The aim is to find which of 12 crystals that contain nitrogen has a bulk modulus of 156.7 GPa, to within 7.0 GPa. The bulk modulus is calculated for one candidate at a time with PET-MAD-S 1.6 in UPET. The candidates and their volume per atom, taken from earlier calculations, are shown below.

```
candidate	volume per atom (Å³)
ScN (P6_3/mmc)	13.3
WMo3N4 (C2/m)	10.0
Al4GaN5 (R-3m)	8.5
ZrMoCN (P-3m1)	11.8
Zr2As3S12N (Pm)	25.2
Al2In4As5N (Cm)	23.9
ZrTaNb2N4 (P-6m2)	11.0
Zn4Si2GeSnN8 (P1)	11.3
Ta8CN7 (Pm)	13.1
AlGa2In3As3N3 (P3m1)	18.9
HfTiVN3 (P3m1)	10.0
AlGa5As3PN2 (Pm)	18.1
```

For crystals that contain nitrogen, previous results suggest that the bulk modulus is mostly lower when the volume per atom is larger, and the candidates are chosen with this in mind.

The first calculation, for Al4GaN5, gives a bulk modulus of 242.3 GPa.

This is too high, so a crystal with a larger volume per atom is tried next: ScN, whose volume per atom is 13.3 Å³. It gives 155.0 GPa.

With this result the crystal sought has been found, and the search ends.